Here is how I found the thickness of a film with (100) faces at which LiZnPS4 (I-4) has a minimum direct gap of 2.749 eV, to within 0.005 eV. All runs were done with PBEsol in VASP. The settings open to us are 5.7, 8.6, 11.4 and 14.3 Å, and no other values can be run.

The first run, at 5.7 Å, gave 2.799 eV.

With the first run at the very end of the range and its value too high, there was just one direction left to go. 11.4 Å came next and gave 2.711 eV.

Because the target falls between the values at 5.7 Å and 11.4 Å, the obvious next setting was 8.6 Å, which gave 2.751 eV.

Since this lies within the tolerance, the search was complete after three runs.